Goal: a volume per atom of 11.162 Å³ for ZrTa2N3 (C2/m), within 0.004 Å³, by choosing the strain along [001] under uniaxial stress. Method: PBE, run in VASP 6.6.1. Runs are available only at -0.75, 0, +0.75 and +1.5 %.

At 0 %, the first run yields 11.191 Å³. So far the value is too high. We know that stretching a crystal usually gives it more volume. The search therefore moves to −0.75 %. The result is 11.160 Å³. The result is close enough to 11.162 Å³. The search is complete after two runs. An interpolation between runs places exactly 11.162 Å³ at about −0.702 %.